Problem: at which share of Cl replaced by Br does the mean nearest-neighbour distance of TiCrCl6 (single layer) reach 2.450 Å, within 0.008 Å? Calculations with PET-OMat-S in UPET answer this. Admissible settings: 0, 33.3, 50, 83.3 and 100 %. No intermediate values can be computed.

The first run, at 0 %, gives 2.383 Å.

The first run used a setting at one end of the range, and its value was too low. Only settings on one side remain, so the next run uses 33.3 %. It gives 2.424 Å.

A line through the last two points meets the target at about 54 %. The run at 50 %, the nearest setting, yields 2.446 Å.

The result lies within the tolerance, and the search stops here, after three runs.